**Search for the strain along [001] under uniaxial stress that gives Zr2N (rutile) the wanted volume per atom**

At which strain along [001] under uniaxial stress does the volume per atom of Zr2N (rutile) reach 16.37 Å³, within 0.02 Å³? This was determined with r2SCAN calculations in VASP 6.6.1. At 0, +1.2, +2.4 and +3.6 %, and at no other setting, runs could be performed.

A value of 16.15 Å³ is obtained in the first run, at 0 %.

The value obtained so far is too low. Since stretching a crystal usually gives it more volume, the next run uses +2.4 %, which gives 16.36 Å³. The result meets the target of 16.37 Å³ within the tolerance, which ends the search.